From 13 crystals that contain zinc, a crystal with a band gap of 0.6 eV, within 0.1 eV, is to be found. Candidates are calculated singly with PBEsol in Quantum ESPRESSO. For each candidate, the mean nearest-neighbour distance from previous calculations is shown in the table below.

| candidate | structure | mean nearest-neighbour distance (Å) |
|---|---|---|
| Zn2CdS3 | P3m1 | 2.3469 |
| ZnCd3Te4 | Pm | 2.7253 |
| ZnAlGaO4 | Imma | 1.9371 |
| Mg5ZnSe6 | C2/m | 2.6937 |
| ZnCd3S4 | Pmm2 | 2.4244 |
| ZnPb3Se4 | R-3m | 2.9086 |
| ZnHg2Pd | Pmm2 | 2.7676 |
| Zn4AlInO7 | P6_3/mmc | 1.9525 |
| MgZnAg2 | Heusler | 2.7600 |
| MgZnH2F2 | Cmmm | 1.8942 |
| MgZn2Te3 | I-4m2 | 2.6618 |
| MgZn3Cd3Se7 | R3m | 2.4983 |
| MgZn3Cd2O6 | R3 | 1.9975 |

In choosing among the candidates, use is made of the observation that, for crystals that contain zinc, a larger mean nearest-neighbour distance mostly goes with a smaller band gap. A band gap of 1.4 eV is obtained for Zn2CdS3, the first candidate. This is too high, so a crystal with a larger mean nearest-neighbour distance is taken next: Mg5ZnSe6, with 2.6937 Å. It gives 1.0 eV. The result is too high. ZnPb3Se4, whose mean nearest-neighbour distance is larger at 2.9086 Å, follows and gives 0.0 eV. From a straight line through the two latest results, a mean nearest-neighbour distance of about 2.7797 Å is expected. Of the remaining crystals, ZnHg2Pd (2.7676 Å) is nearest, giving 0.0 eV. Since the value is too low, ZnCd3Te4 is calculated next for its smaller mean nearest-neighbour distance of 2.7253 Å. The result is 0.7 eV. The search among the crystals ends here, since this one fulfils the condition.